We search 12 crystals that contain aluminium for one with a minimum direct gap of 2.6 eV, give or take 0.1 eV, running r2SCAN in VASP for one candidate at a time. Before these calculations, another method, PBEsol, relaxes the crystal structures.

The table below gives the mean atomic mass, known in advance, for each candidate.

| candidate | structure | mean atomic mass (u) |
|---|---|---|
| AlGaTe3 | Cm | 96 |
| AlGaCu2O4 | P-3m1 | 36 |
| LuYAl2O6 | P4/mmm | 41 |
| Al6GaP7 | R3m | 32 |
| Al2Ga2As3P | R3m | 56 |
| ZrAl2PbO6 | Imm2 | 45 |
| AlGa3Sb4 | R3m | 90 |
| Al2GaInS6 | P-3m1 | 43 |
| AlGaInN3 | C2/m | 42 |
| Sc3AlN4 | R-3m | 27 |
| Al2GaBAs4 | P3m1 | 54 |
| La2ScAlO6 | R-3 | 45 |

Earlier results for crystals that contain aluminium show that those with a higher mean atomic mass mostly have a smaller minimum direct gap. This guides the choice of candidates.

First candidate: AlGaInN3. Its minimum direct gap comes out at 2.2 eV. Too low. We pick AlGaCu2O4 with a lower mean atomic mass of 36 u and obtain 2.6 eV. That settles it. This crystal is the one sought, found after two runs.